Search over 12 crystals that contain copper for a bulk modulus of 133.66 GPa, to within 5.00 GPa. Calculations: MACE-MPA-0 in MACE, one crystal at a time.

Volume per atom for each candidate, from earlier calculations:

| candidate | structure | volume per atom (Å³) |
|---|---|---|
| CuAu2Pt3 | C2/m | 15.77 |
| Al2Co2Cu | P3m1 | 13.36 |
| Al8Cu2PtIr | C222 | 15.47 |
| Cu5AuI6 | P3m1 | 29.15 |
| AlCuPt6 | P4/mmm | 14.90 |
| CdCuAgSiS4 | I-4 | 21.18 |
| AlNiCu | P3m1 | 12.43 |
| Al2GaCu2 | P3m1 | 14.97 |
| CuGeAsS | R3m | 20.66 |
| CoCu3Sb2 | P4mm | 15.56 |
| Al8Cu2PtRu | C222 | 15.44 |
| Ti2CoCu3W2 | I4mm | 13.95 |

Earlier results for crystals that contain copper show that those with a larger volume per atom mostly have a lower bulk modulus. Used this to choose the next candidate.

The first crystal calculated is Al2GaCu2, giving 96.79 GPa.

The value is too low, so the next pick has a smaller volume per atom. AlNiCu, with 12.43 Å³, gives 130.89 GPa.

This is the crystal sought (target 133.66 GPa). Search stopped after two runs.